# Finding the pressure that gives Ti (P6/mmm) a chosen basal-plane product of resistivity and mean free path

The target is a basal-plane product of resistivity and mean free path of 15.872 ×10⁻¹⁶ Ω m² for Ti (P6/mmm), within 0.300 ×10⁻¹⁶ Ω m², and the variable to adjust is the pressure. Each run was a calculation with r2SCAN in the unnamed code. It should be said that runs could only be carried out at 0, 4, 8 and 12 GPa, and no intermediate settings were considered.

The first run, at 0 GPa, gives 18.754 ×10⁻¹⁶ Ω m². The first run used the setting at one end of the available range, and the value it gave was too high. This meant that only the settings on one side of it were left to try, so the next run used 4 GPa, which gave 15.806 ×10⁻¹⁶ Ω m². As this falls within the tolerance, no further runs were needed.